Setting the electron affinity of MgF2 (rutile) by means of the thickness of a film with (001) faces

This section determines the thickness of a film with (001) faces at which MgF2 (rutile) has an electron affinity of 1.308 eV, to within 0.006 eV, using r2SCAN calculations in VASP. The crystal structures were relaxed beforehand with a different method, PBEsol. I could run the calculations only at the following settings: 4.6, 7.6, 10.7 and 13.7 Å.

My first calculation was made at 4.6 Å and gave 1.438 eV. Since the first result, taken at the outermost setting, was too high, only one direction was left to explore. The next run used 7.6 Å and returned 1.353 eV. The change was in the right direction but too small. A run at 10.7 Å gave 1.323 eV. Going further in the same direction, to 13.7 Å, gave 1.308 eV. The result meets the target of 1.308 eV within the tolerance, which ended the search after four runs.